Finding a crystal with a chosen effective hole mass among crystals that contain aluminium

Search over 12 crystals that contain aluminium for an effective hole mass of 1.33 mₑ, within 0.05 mₑ. One PBEsol calculation per candidate, run in VASP. The calculations used structures previously relaxed with PBE.

The table lists the band gap of each candidate, taken from earlier calculations.

```
candidate	structure	band gap (eV)
Al5InAs5P	Cm	1.37
AlGaIn2N4	Cm	0.69
AlGa2As2P	P3m1	0.72
K4Na2Al2As3P	Cm	1.05
Al5BiSb4	I-4m2	0.83
Al4GaAs4P	R3m	1.19
LaLuAl2O6	I-42m	3.78
HfAl2PbO6	Imm2	2.93
Al2GaInN4	Pm	1.54
LaSc2AlO6	P3m1	2.97
ScAlP2	R3m	1.46
AlGaInN3	P3m1	0.75
```

For crystals that contain aluminium, earlier results link band gap and effective hole mass: where the band gap is larger, the effective hole mass is mostly larger as well. This sets the order of the search. Run 1, Al2GaInN4: 0.54 mₑ. Too low. HfAl2PbO6, whose band gap is 2.93 eV, is larger in band gap and gives 1.23 mₑ. A linear estimate puts the target at a band gap of about 3.13 eV. LaSc2AlO6 comes nearest with 2.97 eV and yields 1.35 mₑ. This crystal meets the target within the tolerance. The search stops here.